## Screening crystals of space group I-4m2 for a wanted band gap

Which of these 10 crystals of space group I-4m2 has a band gap of 1.60 eV, to within 0.10 eV? We work through them one at a time with SCAN in GPAW 26.7.0. The atomic positions and cell shapes used here were obtained earlier with PBEsol.

The table below lists the mean atomic mass of each candidate, which is already known.

| candidate | mean atomic mass (u) |
|---|---|
| Ga2InSb3 | 103.3 |
| ZrHfSi2O8 | 37.8 |
| MgCd2Te3 | 105.3 |
| SiPb | 117.6 |
| LuNbSi2O8 | 37.7 |
| Ga2InAs3 | 79.8 |
| Sc2GeTe2Se2 | 82.2 |
| GaSi | 48.9 |
| GeBi2Te2S2 | 115.7 |
| Ga2InP3 | 57.9 |

Among crystals of space group I-4m2, a higher mean atomic mass mostly goes with a smaller band gap, according to earlier results. This tells us where to look first.

We start with ZrHfSi2O8, which gives 5.45 eV. To bring the value down we choose a higher mean atomic mass: Ga2InSb3 has 103.3 u and gives 0.00 eV. A linear estimate from the last two results points to a mean atomic mass of about 84.1 u. The closest remaining candidate is Sc2GeTe2Se2, at 82.2 u. It gives 0.29 eV. The result is below the target. We move to a lower mean atomic mass and pick Ga2InP3 (57.9 u), which gives 1.63 eV. That meets the target of 1.60 eV within the tolerance, and the search stops here.